The goal is the biaxial strain in the (001) plane that brings the band gap of MnCd3Te4 (Pmm2) to 0.726 eV, within 0.010 eV. We calculate with PBEsol in the unnamed plane-wave code. Runs exist only at the following settings: 0, +1.5, +3 and +4.5 %.

The first run, at +4.5 %, gives 0.628 eV. The search opens at the extreme setting, and the result falls short of the target. Settings on one side are all that is left, and the next run, at +1.5 %, yields 0.825 eV. Drawing a straight line through the last two results, we expect the target at about +3.0 %. The run at +3 %, the nearest option, yields 0.724 eV. The search stops at +3 %, where the value of 0.724 eV meets the target of 0.726 eV.